Runs with r2SCAN in the unnamed code are used to determine the biaxial strain in the (100) plane at which MgCo2O4 (Pmmn) has a mean nearest-neighbour distance of 1.9087 Å, within 0.0010 Å. The settings open to calculation are limited to -3.6, -2.4, -1.2 and 0 %.

At -2.4 %, the first calculation gives 1.8958 Å.

At this stage the result is too low. It is known that stretching a crystal usually moves its atoms apart, so the search moved to 0 %, which gave 1.9087 Å. This lies within the tolerance, so the search ends here.